## Step by step: choosing the isotropic strain for a wanted pressure in YN (rock salt)

In this example we wanted to know at which isotropic strain the pressure of YN (rock salt) reached 3.9 GPa, within 1.0 GPa. We answered this with PBEsol calculations in the unnamed plane-wave code. We could only run calculations at -0.76, +1.64, +1.9, +2.2 and +3.85 %, so we limited the search to these settings.

The first run, at +1.64 %, gave -7.5 GPa.

At this point the value was too low. We knew that compressing the lattice raises the pressure, so we chose -0.76 % as the next setting, on the side that this pointed to. It gave 4.1 GPa.

The value lay within the tolerance, and the search was complete after two runs.

If we interpolated between our runs, exactly 3.9 GPa would come at about -0.719 %.